# Tuning the c-axis lattice thermal conductivity at 300 K of ZnTe (wurtzite) by shear strain between [0001] and [1-100]

The question is which shear strain between [0001] and [1-100] brings the c-axis lattice thermal conductivity at 300 K of ZnTe (wurtzite) to 17.11 W/(m K), with a tolerance of 0.06 W/(m K). It is answered with PBEsol calculations in VASP. Results can be obtained for 0, +1.12, +2.25 and +3.38 %, and for no setting in between or beyond.

Starting at 0 %, the result is 17.82 W/(m K). The first run used the setting at one end of the range. Its value was too high. Only settings on one side are left, so +1.12 % is next. It gives 17.40 W/(m K). A linear estimate based on the last two runs gives roughly +1.9 %. The next run uses +2.25 %, nearest to that, and yields 17.09 W/(m K). This run is within the tolerance. No further settings are tried.